This section describes how I searched for the biaxial strain in the (0001) plane at which the strain normal to the plane of Ta3V8W (R3m) equals -1.95 % within 0.30 %, with calculations at the PET-OMat-S level in UPET. Only -2.4, -1.2, +1.2 and +2.4 % can be used as settings.

At +2.4 %, the first calculation yields -2.72 %. The value so far is too low. Since a crystal that is stretched in a plane usually gets thinner across it, I moved to -1.2 %, which gave 1.38 %. Drawing a straight line through the two most recent results puts the target at roughly +1.7 %. The nearest setting I can use is +1.2 %. It gives -1.40 %. Between the neighbouring settings +1.2 % and +2.4 % the result crosses the target of -1.95 %, but neither run falls within the tolerance. Of the two, +1.2 % is closer, at -1.40 %. Interpolating linearly, I estimate that the target would be reached at about +1.7 %.